## Share of Cu replaced by Ag as a handle on the volume per atom of Mg3Cu5 (C222)

Which share of Cu replaced by Ag gives Mg3Cu5 (C222) a volume per atom of 13.7 Å³, within 0.2 Å³? Calculations with PBEsol in SIESTA 5.4.2 will tell us. Here the choice is fixed in advance: a run is possible at 0, 40, 60, 80 and 100 % and at no other setting.

We start at 80 % and get 16.7 Å³. The result is too high. To find out which way to go, we need a second point, taken at 40 %, and it comes out at 15.3 Å³. Still short of the target after that step, so the next run goes further, to 0 %. It gives 13.8 Å³. Close enough to 13.7 Å³, and the search ends after three runs.